# Worked example: finding the biaxial strain in the (0001) plane at which AlBP2 (P3m1) reaches a chosen band gap

In this exercise we ask at which biaxial strain in the (0001) plane the band gap of AlBP2 (P3m1) reaches 0.91 eV, within 0.02 eV. We answer it with r2SCAN calculations in VASP. For this exercise, a calculation can be done at -2, -1, 0, +1 and +2 %, but not in between or beyond these values.

As a starting point we take 0 %, which gives 0.79 eV. Since the result is too low and one point says nothing about the trend, we also try +2 %. This gives 0.92 eV. The result falls within the tolerance, so the search is finished after two runs.